To find the biaxial strain in the (0001) plane that brings the volume per atom of LiTa2AgO6 (R3) to 11.63 Å³ (within 0.02 Å³), I ran a series of MACE-MPA-0 calculations with MACE 0.3.16. Only the following settings are available for the runs: -3, -2, -1 and 0 %.

A first calculation at 0 % comes out at 11.91 Å³. The value so far is too high. Since stretching a crystal usually gives it more volume, the next setting to try is −2 %, and that gives 11.62 Å³. The result is within the tolerance around the target, which ends the search after two runs. Between the runs, 11.63 Å³ itself would be hit at around −1.93 %.